This memo describes a search for the strain along [110] under uniaxial stress at which K2S (antifluorite) has a uniaxial stress of -0.167 GPa, with a tolerance of 0.030 GPa. The calculations use MACE-MPA-0 in MACE 0.3.16. Only the following settings can be evaluated: -1.5, -0.75, +0.75 and +1.5 %.

An initial run is made at +0.75 % and gives 0.170 GPa. With the result too high, the next setting is chosen on the side indicated by physics: more stretching needs more tensile stress. The run at -1.5 % returns -0.351 GPa.

Drawing a straight line through the two most recent results gives an estimate of about -0.71 %. At -0.75 %, the nearest setting available, the value is -0.173 GPa. The result is close enough to the target, and the search stops after three runs.